This record addresses the following question: at which pressure does the lattice parameter a of TlReS4 (I4_1/amd) reach 6.40 Å, within 0.01 Å? The answer is determined by calculations with PBE in VASP. Results exist for the settings 0, 1, 2 and 3 GPa only. Intermediate settings were not computed.

At 0 GPa, the initial calculation yields 6.68 Å. As pressure usually shortens the lattice parameters, and the value obtained so far was too high, the search continued with 2 GPa. The result was 6.47 Å.

A linear estimate from the last two results places the target near 2.7 GPa. The closest setting, 3 GPa, gives 6.40 Å. As the result falls within the tolerance, the search is complete.